The aim is to find the biaxial strain in the (110) plane at which Sr2VO4 (I4/mmm) attains a mean nearest-neighbour distance of 2.1203 Å (tolerance 0.0020 Å). Calculations with PET-OMat-S in UPET are used to answer this. The runs were restricted to -1.5, -0.75, 0, +0.75 and +1.5 %, and no other settings can be evaluated.

The run at 0 % returns 2.1135 Å.

At this stage the result is too low. It is known that stretching a crystal usually moves its atoms apart. The search therefore moves to +0.75 %, where the value is 2.1246 Å.

Although the target of 2.1203 Å lies between the results for the neighbouring settings 0 % and +0.75 %, neither is within the tolerance. The closest result belongs to +0.75 %, namely 2.1246 Å. By linear interpolation, the target would be reached at approximately +0.46 %.